**Volume per atom of Si3Ge3N8 (R3) as a function of strain along [0001] under uniaxial stress**

Target: a volume per atom of 10.918 Å³ for Si3Ge3N8 (R3), within 0.010 Å³. Setting varied: strain along [0001] under uniaxial stress. Method: MACE-MPA-0 in MACE 0.3.16. For this question, the choice is limited to 0, +1.5, +3 and +4.5 %, since those are the only settings at which runs are possible.

Run 1 is at 0 % and yields 10.726 Å³. The current value is too low, and stretching a crystal usually gives it more volume. This points to +1.5 % as the next setting. The run gives 10.819 Å³. A linear estimate from the last two runs puts the target near +3.1 %. We run at +3 %, the closest available setting, and get 10.912 Å³. That result is close enough to the target, and the search ends.